Sought is the crystal among 11 crystals of two elements with a maximum zone-centre phonon frequency without LO shift of 283.3 cm⁻¹, within 30.0 cm⁻¹. The maximum zone-centre phonon frequency without LO shift is calculated one candidate at a time with PBEsol in VASP.

For each candidate, the volume per atom from previous calculations is shown in the table below.

```
candidate    structure  volume per atom (Å³)
B6Sb              R-3m                10.239
NiGe              Pnma                13.118
CO2             P3_121                 7.171
CsF          CsCl type                23.151
BaTe2           I4/mcm                37.221
CoSi2         fluorite                12.499
NaAu2      cubic Laves                19.753
In2O3              R3m                13.457
GaAs       zinc blende                22.677
GeSn          wurtzite                28.490
Si3N4           P6_3/m                10.476
```

In choosing among the candidates, use is made of the observation that, for crystals of two elements, a larger volume per atom mostly goes with a lower maximum zone-centre phonon frequency without LO shift.

The search starts with CsF, for which 85.8 cm⁻¹ is obtained. Since the value is too low, GaAs is calculated next for its smaller volume per atom of 22.677 Å³. The result is 262.7 cm⁻¹. The crystal sought is thus identified after two runs.